To find a Young's modulus of 124.78 GPa, within 8.00 GPa, among 12 crystals of four elements, we calculate the Young's modulus of single candidates in turn, with PBEsol in GPAW.

Below is the mean nearest-neighbour distance of each candidate, taken from earlier calculations.

| candidate | mean nearest-neighbour distance (Å) |
|---|---|
| Ba2WMoO6 (Fm-3m) | 2.162 |
| SrCaMg4Sb4 (C2/m) | 2.925 |
| TiAlIrRu (P4mm) | 2.601 |
| CsGeI2F (P4/mmm) | 2.835 |
| Rb2Ca2BrCl5 (Cmmm) | 2.859 |
| Bi4PClO4 (C2/m) | 2.389 |
| SrAlSiH (P3m1) | 2.118 |
| ZnCd2Te2Se (P3m1) | 2.639 |
| Ge2SnSe2S (P3m1) | 2.706 |
| Be2GaCuS4 (I-42m) | 2.164 |
| MgGeCS (Pmm2) | 2.104 |
| Cd4Te2SeS (P-42m) | 2.626 |

To choose the next candidate, we use a trend seen in earlier results for crystals of four elements: where the mean nearest-neighbour distance is larger, the Young's modulus is mostly lower.

We begin with Ba2WMoO6, for which the calculation gives 249.32 GPa. The result is above the target. We therefore try ZnCd2Te2Se, with a larger mean nearest-neighbour distance of 2.639 Å, and obtain 41.98 GPa. The last two results, joined by a straight line, reach the target at a mean nearest-neighbour distance of roughly 2.449 Å. Bi4PClO4, with 2.389 Å, is the nearest candidate left, and its result is 94.11 GPa. A linear estimate from the last two results points to a mean nearest-neighbour distance of about 2.242 Å. Of those left, Be2GaCuS4 is nearest at 2.164 Å. It gives 122.69 GPa. This value is within the tolerance, so this crystal is the one we wanted.